# A target Young's modulus among crystals of three elements

Which of 11 crystals of three elements has a Young's modulus of 466.5 GPa, within 2.0 GPa? To answer this, LDA calculations are run in SIESTA on one candidate after another. The following table collects the volume per atom of every candidate, taken from earlier calculations.

```
candidate         structure  volume per atom (Å³)
ZnTlF3     cubic perovskite                 13.24
MoTeSe                  R3m                 21.93
RbAgF3     cubic perovskite                 15.58
Zr2CN                P4/mmm                 12.10
GeSeS                P2_1/m                 20.07
TaMoS4                P-6m2                 17.57
GaAgTe2               I-42d                 29.17
Al2SbAs                 R3m                 25.54
MgZnSe2              Pmc2_1                 24.03
Hg2TeS                 P3m1                 28.99
MoTeS                   R3m                 20.07
```

The choice was guided by a trend seen in earlier results for crystals of three elements, namely that a larger volume per atom mostly comes with a lower Young's modulus.

The search begins with Hg2TeS, for which the calculation gives 30.2 GPa.

With the result too low, Zr2CN is chosen next for its smaller volume per atom of 12.10 Å³. It gives 465.2 GPa.

The result agrees with the target of 466.5 GPa within the tolerance, and the search among the crystals ends here.